Matching a set lattice parameter a across crystals with the zinc-blende structure that contain oxygen

This entry searches 8 crystals with the zinc-blende structure that contain oxygen for a lattice parameter a of 4.5745 Å. A deviation of 0.0500 Å is accepted. Each candidate is calculated in turn with r2SCAN in VASP.

The mean atomic mass of each candidate is already known. The table lists it.

| candidate | mean atomic mass (u) |
|---|---|
| ZnO | 40.7 |
| RbO | 50.7 |
| BeO | 12.5 |
| CdO | 64.2 |
| PdO | 61.2 |
| CuO | 39.8 |
| SrO | 51.8 |
| LiO | 11.5 |

For crystals with the zinc-blende structure that contain oxygen, the mean atomic mass and the lattice parameter a tend to rise together. A higher mean atomic mass usually means a larger lattice parameter a. The search uses this pattern. The first candidate is BeO. Its lattice parameter a comes out as 3.8013 Å. The target is higher. Hence CuO is tried, whose mean atomic mass is higher at 39.8 u. Its value is 4.4692 Å. If the last two results are joined by a straight line, the target corresponds to a mean atomic mass of roughly 44.1 u. Among those not yet calculated, ZnO (40.7 u) is nearest, and the result is 4.5606 Å. This crystal is the one that was looked for.